We want to find the strain along [0001] under uniaxial stress at which Si6SnC7 (R3m) has a uniaxial stress of 10.278 GPa, give or take 1.000 GPa. To find it, we run PET-MAD-S 1.6+D3(BJ) calculations in UPET. The available settings are limited to -2.4, -1.2, +1.2 and +2.4 %.

The first run, at −1.2 %, gives −5.867 GPa. Our current value is too low, and more stretching needs more tensile stress. The search therefore moves to +2.4 %, which gives 10.885 GPa. This is close enough to the target, and no further runs are needed.